For AlGaCo2 (P4/mmm), the question is at which biaxial strain in the (100) plane the minimum optical phonon frequency reaches 176.02 cm⁻¹, within 0.60 cm⁻¹. Calculations with PBE in GPAW answer it one run at a time. It helps to keep in mind that the calculations cover just -0.8, 0, +0.8 and +1.6 %, and nothing beyond these settings.

We begin at 0 %, which gives 184.02 cm⁻¹. That is too high, and a single run does not show which way to move, so a second run is made at +1.6 %. It gives 175.82 cm⁻¹. This is close enough to the target of 176.02 cm⁻¹, so the search stops after two runs. Interpolated between the runs, the point of exactly 176.02 cm⁻¹ lies near +1.561 %.